**Finding a crystal with a given longitudinal speed of sound among crystals of space group R3**

Here we search for a longitudinal speed of sound of 3.99 km/s, within 0.10 km/s, among 13 crystals of space group R3. Candidates are calculated one at a time with PET-OMAD-S in UPET.

The table below lists the mean nearest-neighbour distance for each candidate, taken from earlier calculations.

```
candidate      mean nearest-neighbour distance (Å)
MgCdGe2O6                                   1.9313
Si13Ge                                      2.3538
Li2TiMoO6                                   1.8571
Ba3Al3Si2GeH3                               2.1441
Ba2SrAl3Ge3H3                               2.1389
Sr3Ga3Si2GeH3                               2.1038
Mg2HfGeSe6                                  2.6019
Li7TaO6                                     1.9180
Li2ZrMoO6                                   1.9335
RuMo3Ge4                                    2.4766
Mg2TiSnO6                                   1.9729
Pd4Se5S3                                    2.3618
Ru3MoGe4                                    2.4498
```

For crystals of space group R3, a larger mean nearest-neighbour distance mostly goes with a lower longitudinal speed of sound, according to earlier results. This helps us decide which candidate to try.

First we calculate Sr3Ga3Si2GeH3 and obtain 4.66 km/s. Too high. Next is Ba3Al3Si2GeH3, whose mean nearest-neighbour distance is larger, at 2.1441 Å. Its result is 4.79 km/s. This goes against the rule of thumb: Ba3Al3Si2GeH3 takes us further from the target. Clearly the mean nearest-neighbour distance is not the only factor, and the search goes on. We need a lower result, which points to a larger mean nearest-neighbour distance. Si13Ge, with 2.3538 Å, gives 7.71 km/s. The result for Si13Ge moved away from the target, against the rule of thumb. So the mean nearest-neighbour distance is not all that counts. We continue the search. Since we are above the target, we move to a larger mean nearest-neighbour distance and try RuMo3Ge4, with a mean nearest-neighbour distance of 2.4766 Å. This gives 5.82 km/s. The last two results, joined by a straight line, point to a mean nearest-neighbour distance of about 2.5955 Å. Among those left, Mg2HfGeSe6 is closest at 2.6019 Å. It gives 4.04 km/s. That meets the target of 3.99 km/s within the tolerance, so this is the crystal we wanted.